### Which of the crystals of space group P4/nmm reaches the wanted volume per atom

The aim is to find, among 11 crystals of space group P4/nmm, one with a volume per atom of 28.892 Å³, within 0.500 Å³. Candidates are calculated one after another with PBE in VASP 6.6.1.

The table below gives the mean atomic mass of each candidate, known in advance.

| candidate | mean atomic mass (u) |
|---|---|
| ScTiN2 | 30 |
| NaZnSb | 70 |
| LaTaTe | 149 |
| PrMnCuBi2 | 135 |
| LiLaBi2 | 141 |
| PrNi2Bi2 | 135 |
| KZn2Ga2 | 62 |
| MnAlGe | 52 |
| FeSbAsS | 71 |
| YCuAs2 | 76 |
| YMnAs2 | 73 |

In crystals of space group P4/nmm, as earlier results show, the volume per atom mostly rises with the mean atomic mass: a higher mean atomic mass goes with a larger volume per atom. This guides the search.

1. MnAlGe is calculated first. The result is 14.963 Å³.
2. Since the value is too low, LaTaTe is chosen next for its higher mean atomic mass, 149 u. It gives 29.621 Å³.
3. A straight line through the last two results reaches the target at a mean atomic mass near 144 u. Next is LiLaBi2, closest at 141 u, which gives 28.677 Å³.

That matches the target of 28.892 Å³, so this is the crystal sought. The search stops here.